Finding the biaxial strain in the (100) plane that gives WMo (Cmme) a target density

Which biaxial strain in the (100) plane brings the density of WMo (Cmme) to 14.35 g/cm³, within 0.01 g/cm³? The answer is sought with CHGNet 0.3.0 in the chgnet package. Calculations are available only at the following settings: 0, +1, +2 and +3 %.

At 0 %, the result is 14.43 g/cm³.

So far the result is too high. It is known that stretching a crystal usually lowers its density. The search therefore continues with +1 % and obtains 14.36 g/cm³.

With this value inside the tolerance, no further runs are needed.